The task is to find the biaxial strain in the (110) plane for which the net spin moment per atom of Mn2Co2N (P4/mmm) equals 1.38 μB, allowing 0.01 μB. Runs are done with PBEsol in SIESTA 5.4.2. Only -2, -1, 0, +1 and +2 % can be run, and nothing else is available.

The first calculation, at 0 %, comes out at 1.30 μB. The value is too low, but a single run gives no direction. Tried +2 % next and got 1.38 μB. This is close enough to 1.38 μB, so the search ends here, after two runs.